The effective hole mass of crystals that contain tellurium and the selection of a candidate

To find which of 12 crystals that contain tellurium reaches an effective hole mass of 1.414 mₑ within 0.050 mₑ, the candidates are calculated one by one with rev-vdW-DF2 in Quantum ESPRESSO. Listed in the following table is the band gap of each candidate, as obtained in earlier calculations.

```
candidate            band gap (eV)
Ge4Te2SeS (Cm)                0.43
WMo3Te4Se4 (Pm)               0.61
BiSbTeSeS (Cm)                0.40
Bi3Sb3Te3Se4S2 (P1)           0.48
Pb4TeSe2S (Cm)                0.60
MoTeSe (Pmmn)                 0.70
GeSnBi4Te8 (C2/m)             0.40
SiSbTe3 (R-3)                 0.37
Y2Ge2Te5 (P-3m1)              0.92
WMo3Te6Se2 (Pm)               0.68
WMo3Te6Se2 (Cm)               0.67
W2Mo2TeSe7 (P3m1)             0.66
```

Within crystals that contain tellurium, earlier results show that the effective hole mass is mostly larger where the band gap is larger. This tendency guides the selection.

First, GeSnBi4Te8 is calculated, giving an effective hole mass of 0.083 mₑ. The result is too low, so the next candidate should have a larger band gap: MoTeSe, at 0.70 eV, which gives 1.408 mₑ. Here the tolerance is met, and this crystal is the one that was looked for.